## Finding the strain along [010] under uniaxial stress that gives Ge2SnTe2S (Cm) a chosen volume per atom

In this search, the setting that changes is the strain along [010] under uniaxial stress, and the goal is a volume per atom of 28.06 Å³ for Ge2SnTe2S (Cm), within 0.01 Å³. All runs use MACE-MPA-0 in MACE. Only the following settings can be computed: -1, 0, +1 and +2 %.

The search opens at 0 %, with a result of 27.96 Å³. It is known that stretching a crystal usually gives it more volume. Because the result obtained so far is too low, the next run uses +1 %, and it yields 28.00 Å³. A linear estimate from the last two runs puts the target near +2.5 %. The nearest setting we can use is +2 %, and it yields 28.06 Å³. With this, the target of 28.06 Å³ is met within the tolerance, and no further runs are needed.

The table below lists every run described above, in the order in which it was carried out.

```
strain (%)	volume per atom (Å³)
0	27.96
1	28.00
2	28.06
```